## Screening of crystals that contain niobium by formation energy

Calculations with MS2 in VASP were performed for one candidate at a time, in order to identify among 11 crystals that contain niobium one whose formation energy is -2.972 eV/atom, within 0.100 eV/atom.

Known values of mean atomic mass for the candidates are given in the table.

```
candidate    structure  mean atomic mass (u)
NbZn2      cubic Laves                    75
Nb6InSn           Pm-3                    99
TiNbPb2O6         Pmm2                    65
Nb3Ga            Pm-3n                    87
NbMo              Cmmm                    94
TaNbW2          P4/mmm                   160
ScNbO4           P-4m2                    34
ZrNbCN          P4/mmm                    53
K2SrNb2O7       I4/mmm                    39
TiTaNbCo9         P4mm                    71
NbP          NiAs type                    62
```

The selection was guided by earlier results for crystals that contain niobium, in which a higher mean atomic mass is mostly accompanied by a higher formation energy.

First, NbP was calculated, yielding a formation energy of -0.585 eV/atom. A crystal with a lower mean atomic mass was needed after this high value, and ScNbO4, at 34 u, was calculated, giving -3.041 eV/atom. This crystal was therefore identified as the one sought, after two runs.